To find which of 14 crystals of four elements has a minimum direct gap of 0.8 eV within 0.2 eV, candidates are calculated one at a time with HSE06 in VASP. Before these calculations, the structures were relaxed with a different method, r2SCAN. Already available for all candidates is the mean atomic mass, listed here:

| candidate | mean atomic mass (u) |
|---|---|
| In2CuAsS2 (I-4m2) | 72.04 |
| K2BiSbO4 (C2) | 59.12 |
| ScAlSb2O6 (R3m) | 41.15 |
| VCu3Se2S2 (Cmm2) | 57.96 |
| Sc2AlBiO6 (P-6m2) | 42.19 |
| Mg2Zn3TeS4 (R3m) | 50.06 |
| BaHfAs2O8 (P-3m1) | 49.47 |
| Ga2InBAs4 (Pm) | 70.60 |
| SnBiPS6 (R3) | 61.22 |
| YSc2InN4 (Pmmm) | 43.71 |
| Sc2In2N3F3 (C2) | 41.86 |
| Al4GaSb2As3 (R3m) | 64.59 |
| ScNb2GaO8 (C222) | 35.71 |
| LuPb2AsO6 (P4/mmm) | 76.03 |

Among crystals of four elements, a higher mean atomic mass has mostly gone with a smaller minimum direct gap in earlier results, and the search uses this as a guide.

The calculation for ScAlSb2O6, the first candidate, gives 4.5 eV.

Too high, so In2CuAsS2 is tried next, with a higher mean atomic mass of 72.04 u. Its result is 0.7 eV.

This crystal is the one that was looked for, so the search ends after two runs.